# Searching crystals that contain rhodium for a chosen formation energy

Which of 11 crystals that contain rhodium has a formation energy of -0.484 eV/atom, within 0.080 eV/atom? The formation energy is calculated with PBE+U in VASP, one candidate at a time. The following table shows the volume per atom of each candidate. These values come from earlier calculations.

```
candidate	structure	volume per atom (Å³)
Co2RhSbO6	R3	11.06
Ca3CrRhO6	R-3c	12.12
MnRh2O4	spinel	11.86
Eu4Rh3Ir7B4	R-3m	15.75
V2RhSbO6	P1	11.80
GdPdRhSi2	P4/nmm	17.18
Sr2VRhO6	Fm-3m	12.04
EuGaRh2	P6_3/mmc	18.53
Ba3VRhO6	C2/c	15.39
La3EuAl14Rh2	Imm2	20.88
EuRh2Si	P6_3/mmc	17.75
```

Among crystals that contain rhodium, a larger volume per atom usually goes with a higher formation energy. The search uses this as a guide.

The search opens with Ca3CrRhO6. Its formation energy is -2.604 eV/atom. This is below the target. A candidate with a larger volume per atom should help, and La3EuAl14Rh2 has one, at 20.88 Å³. Its result is -0.532 eV/atom. The result for La3EuAl14Rh2 is -0.532 eV/atom, which meets the target of -0.484 eV/atom. The search needed two runs.